Calculations with PBEsol in GPAW tell us at which pressure the lattice parameter a of Sn3N4 (Fd-3m) equals 8.8944 Å within 0.0090 Å. Only the settings 0, 3, 6, 9 and 12 GPa are available for a run, and the search stays within them.

A first run at 6 GPa returns 8.9317 Å.
At this point the value is too high. The next run uses 9 GPa, because pressure usually shortens the lattice parameters, and it gives 8.8901 Å.
That is close enough to the target of 8.8944 Å, and the search ends here.